Which of 12 films with (100) faces has an ionisation energy of 6.44 eV, within 0.10 eV, is determined by calculating the ionisation energy of one candidate at a time with PBE in VASP.

The candidates and their mean nearest-neighbour distance, known from earlier calculations, are as follows.

```
candidate         crystal structure                     film  mean nearest-neighbour distance (Å)
In5AsP4(100)                  I-4m2                    4.2 Å                                 2.53
Ga2In3As2P3(100)               Imm2                    4.1 Å                                 2.45
Na5SrCaP3(100)                I-4m2                    9.9 Å                                 2.91
SrZrO3(100)                    Pnma                    5.9 Å                                 2.10
RuGeS(100)                   Pmn2_1                    7.4 Å                                 2.34
ZrHfTi2O8(100)                 Imm2                   10.1 Å                                 1.92
SiO2(100)                    rutile                   16.9 Å                                 1.76
AlInSbN3(100)                     –  10 Å, Sb at the surface                                 1.98
ScGaO3(100)                    C2/m                   19.0 Å                                 1.91
ZnO(100)                   P4_2/mnm                   11.2 Å                                 1.93
Ga2O3(100)                        –  12 Å, Ga at the surface                                 1.89
GaPSe4(100)                     I-4                   12.0 Å                                 2.26
```

The selection relies on a trend seen in earlier results for films with (100) faces: a larger mean nearest-neighbour distance mostly accompanies a lower ionisation energy. The first candidate is Na5SrCaP3(100), with a calculated ionisation energy of 2.39 eV. As the result lies below the target, AlInSbN3(100) is chosen next for its smaller mean nearest-neighbour distance of 1.98 Å. It yields 4.97 eV. With the value too low, the next choice is SiO2(100), whose mean nearest-neighbour distance of 1.76 Å is smaller. The calculation gives 8.51 eV. A linear estimate from the last two results puts the target near a mean nearest-neighbour distance of 1.89 Å. The nearest remaining candidate is Ga2O3(100) (1.89 Å), which yields 7.03 eV. Joining the two latest results by a straight line gives a mean nearest-neighbour distance of roughly 1.94 Å for the target. Among those left, ZnO(100), with 1.93 Å, lies nearest. Its result is 5.68 eV. Since the value falls short of the target, the search moves to a smaller mean nearest-neighbour distance and takes ScGaO3(100) (1.91 Å). Its result is 6.45 eV. The value is within the tolerance of the target, so this is the crystal that was looked for, and six runs were needed.